Finding the biaxial strain in the (001) plane at which MnCoNi5Pt (Pmmm) reaches a target volume per atom

Question: at which biaxial strain in the (001) plane does the volume per atom of MnCoNi5Pt (Pmmm) reach 11.62 Å³, within 0.01 Å³? Calculations with PBE in VASP answer it. Runs are possible only at -1.5, -1, -0.5 and 0 %.

The first run, at -0.5 %, gives 11.76 Å³. The value so far is too high. Since stretching a crystal usually gives it more volume, the next run uses -1 %. It gives 11.69 Å³.

A straight line through the last two runs reaches the target near -1.50 %. The nearest available setting is -1.5 %, which gives 11.62 Å³. With this result inside the tolerance, the search ends. It takes three runs in all.